This brief records a search among 14 crystals that contain bismuth for a band gap of 0.41 eV (tolerance 0.06 eV). Each candidate is calculated in turn with the unnamed plane-wave code at the PBE level.

Previous calculations give the following mean nearest-neighbour distances for the candidates.

```
candidate    structure  mean nearest-neighbour distance (Å)
Ca3TiBi2C        P-6m2                                 2.76
Ga5BiSb4         I-4m2                                 2.70
AlBiO3          I4/mcm                                 2.03
PbBi              C2/m                                 3.19
Ca3BiP           P-6m2                                 2.90
Y2BiSb          P4/mmm                                 3.13
NaBiS2            R-3m                                 2.88
LaInBi          I4_1md                                 3.14
NaBiO2          P2_1/m                                 2.20
Bi2Sb2Te5Se         Cm                                 3.02
TlBiTe2           R-3m                                 3.25
KBa4Bi3O        I4/mcm                                 2.93
CuBiCl4           Cmmm                                 2.62
CeMgBiSb        P4/nmm                                 3.14
```

For crystals that contain bismuth, previous results indicate that the band gap is mostly smaller where the mean nearest-neighbour distance is larger. The choice of candidates is guided accordingly.

The search starts with NaBiO2, and the result is 1.46 eV.

Since the value exceeds the target, the next candidate has a larger mean nearest-neighbour distance. This is NaBiS2 (2.88 Å), which yields 1.45 eV.

The last value being too high, TlBiTe2 follows, with a larger mean nearest-neighbour distance of 3.25 Å. It returns 0.41 eV.

This is the crystal that was sought, and the search ends here.